# Finding the number of layers at which SnS2 (CdI2 type) attains a chosen ionisation energy

Using PBE+D3(BJ) in Quantum ESPRESSO, I searched for the number of layers at which the calculated ionisation energy of SnS2 (CdI2 type) equals 6.749 eV to within 0.009 eV. Calculations can be carried out only at the following settings: 1, 2, 3 and 5 layers.

I started the search at 3 layers, which gave 6.664 eV. The result is too low, but one point cannot show the direction of change, so I added a run at 5 layers. This gave 6.583 eV. The last step moved the wrong way, so I next tried 2 layers, on the other side, which gave 6.726 eV. I continued in the same direction to 1 layer, as the last step had not gone far enough. This yielded 6.755 eV. With this value inside the tolerance, I stopped the search after four runs in total.